This search covers 10 crystals of space group Immm and targets a mean nearest-neighbour distance of 1.9717 Å within 0.0300 Å. The mean nearest-neighbour distance is calculated for each candidate in turn, with PBEsol in VASP 6.6.1.

The mean atomic mass is already known for each candidate and is listed below.

| candidate | mean atomic mass (u) |
|---|---|
| Mg3ZnF8 | 24.2 |
| Co2PtGe6 | 83.2 |
| Li2CuO2 | 21.9 |
| Hf2Ti3N5 | 57.1 |
| MoPb3O8 | 70.5 |
| TiAsTe | 83.5 |
| Ti3CN2 | 30.6 |
| Sc2HfN3 | 51.7 |
| AlCo2Ir | 84.3 |
| NiAg2 | 91.5 |

For crystals of space group Immm, earlier results suggest that the mean nearest-neighbour distance is mostly larger where the mean atomic mass is higher, and the search follows this trend.

The first result, for AlCo2Ir, is 2.4680 Å.

To bring the value down, the search moves to a lower mean atomic mass and takes Ti3CN2 (30.6 u), which gives 2.1112 Å.

The value is above the target. The next candidate should have a lower mean atomic mass. Li2CuO2 has 21.9 u, and it gives 1.9330 Å.

A straight line through the last two results puts the target at a mean atomic mass of about 23.8 u. The closest remaining candidate is Mg3ZnF8 (24.2 u), which gives 1.9919 Å.

This crystal is the one we were looking for, and the search ends here after four runs.